Among 11 crystals of space group R-3, we seek one with an elastic constant C11 of 260.62 GPa within 6.00 GPa. The elastic constant C11 is calculated for one candidate at a time with PBE in SIESTA 5.4.2. For each candidate, the volume per atom has been determined in earlier calculations. These values are collected below.

\begin{tabular}{lr}
\hline
candidate & volume per atom (Å³) \\
\hline
SnPbBi2O6 & 17.4 \\
LiBiO3 & 13.3 \\
KSbO3 & 16.5 \\
Li2TaAsO6 & 10.0 \\
Li2MgC2O6 & 9.4 \\
Ir3RuO8 & 9.9 \\
Li2TaSbO6 & 10.9 \\
Ti2SnPbO6 & 16.1 \\
Na2MoSnO6 & 12.3 \\
TaCd2BiO6 & 14.2 \\
CdPtCl6 & 23.1 \\
\hline
\end{tabular}

As earlier results for crystals of space group R-3 show, candidates whose volume per atom is larger usually have an elastic constant C11 that is lower. The search is steered by this trend.

We begin with Ti2SnPbO6, for which the elastic constant C11 comes out as 187.26 GPa.

The result being too low, the search proceeds to TaCd2BiO6, whose volume per atom of 14.2 Å³ is smaller. It returns 259.37 GPa.

This crystal is therefore the one sought, and the search ends after two runs.